The task: find the pressure at which the minimum direct gap of Sr2HfTiO6 (P4/mmm) comes to 2.519 eV, within 0.010 eV. The runs use PBEsol in VASP. The structures were relaxed beforehand with PBE, a different method. We may pick from 0, 5, 10, 15 and 20 GPa. No other setting can be run.

Run one is at 0 GPa. It yields 2.440 eV. The first run used the setting at one end of the range. Its result was too low. Only settings on one side remain, so 5 GPa comes next. It gives 2.513 eV. It meets the tolerance. In total the search took two runs.